# Finding the biaxial strain in the (001) plane that gives Si2GeSn (P-4m2) a chosen in-plane stress

At which biaxial strain in the (001) plane does the in-plane stress of Si2GeSn (P-4m2) come to 1.2 GPa, within 0.2 GPa? This is answered with PBEsol in GPAW. Values can be obtained at -2, -1, +1 and +2 %, but not in between.

The first run, at −2 %, gives −2.6 GPa.

The result so far is too low. Since more stretching needs more tensile stress, the next setting is −1 %. It gives −1.3 GPa.

By a linear estimate from the last two runs, the target lies at about +0.9 %. The next run is at +1 %, the closest setting. It gives 1.2 GPa.

The result is close enough to the target. The search took three runs.